The aim is to find the share of Si replaced by Ge that gives Si (Ia-3) a mean nearest-neighbour distance of 2.382 Å, to within 0.004 Å. We run calculations with PET-OMAD-S in UPET 0.3.1 to find it. Only the following settings are possible for the runs: 0, 37.5, 50, 87.5 and 100 %.

We start at 100 %. The result is 2.451 Å. The search started at one end of the range, and the result was too high. That leaves only the settings on one side. I chose 50 % for the next run. The result was 2.380 Å.

So the target of 2.382 Å is met within the tolerance. It took two runs. Between the runs, interpolation gives about 51.4 % for exactly 2.382 Å.